Which of 13 crystals of three elements has a minimum direct gap of 2.376 eV, within 0.100 eV? The minimum direct gap is calculated with PBE0@PBE in GPAW 26.7.0, one candidate at a time. Before these calculations, the structures had been relaxed with r2SCAN. For each candidate, the mean atomic mass is already available:

```
candidate                  mean atomic mass (u)
ZnCdTe2 (Cm)                                108
Al2SbAs (R3m)                                63
Al5Ga3N8 (Pm)                                29
Ba4Sb2O (I4/mmm)                            116
Ca2PbO4 (Pbam)                               50
Mg3Se2S (P3m1)                               44
Ga3AlN4 (Cm)                                 37
Ca3H2I4 (I4/mmm)                             70
Pb2TeO5 (C2/m)                               78
BaSnO3 (cubic perovskite)                    61
La3YO6 (Pm)                                  60
Ga3As2P (Cc)                                 65
K2SnCl6 (P4/mnc)                             46
```

Previous results for crystals of three elements suggest a link: a higher mean atomic mass mostly comes with a smaller minimum direct gap. The choice of candidates follows this.

The first candidate is Al5Ga3N8. Its minimum direct gap comes out as 5.284 eV. The value lies above the target, so the next candidate needs a higher mean atomic mass. Ca3H2I4, with 70 u, gives 4.991 eV. The result is above the target. A crystal with a higher mean atomic mass is next, Ba4Sb2O at 116 u, and it gives 1.855 eV. Joining the last two results by a straight line suggests a mean atomic mass of about 108 u. ZnCdTe2, at 108 u, is the nearest remaining candidate and gives 2.286 eV. That settles it: this is the crystal that was looked for.